### Selecting from crystals of space group Pm by maximum zone-centre phonon frequency without LO shift

The target is a maximum zone-centre phonon frequency without LO shift of 363.5 cm⁻¹ within 20.0 cm⁻¹. Candidates are 12 crystals of space group Pm, calculated successively with PET-OMat-S in UPET 0.3.1. The volume per atom of each candidate is known from earlier calculations, as listed below.

| candidate | volume per atom (Å³) |
|---|---|
| In4Sb2AsP | 32.3 |
| PdIrSiGe | 15.5 |
| HfNb3Si4 | 15.9 |
| Pt2Ir2Si3Ge | 15.3 |
| YAlGa2N4 | 13.0 |
| V3Ga3N8 | 12.9 |
| Zn3Ga2Pt3 | 15.2 |
| Hf3Ti4TaSi8 | 15.8 |
| Ni3IrSi4 | 12.8 |
| CoPd3Pt2Si3 | 14.2 |
| ZrTi3Si2Ge2 | 16.3 |
| Zn3CdTe3S | 28.6 |

Among crystals of space group Pm, a larger volume per atom has mostly gone with a lower maximum zone-centre phonon frequency without LO shift in earlier results, and this guides the search.

1. The first candidate, HfNb3Si4, gives 439.9 cm⁻¹.
2. Since the value lies above the target, we turn to ZrTi3Si2Ge2, whose volume per atom is larger at 16.3 Å³. It gives 379.9 cm⁻¹.

With this result, the crystal matching 363.5 cm⁻¹ is found.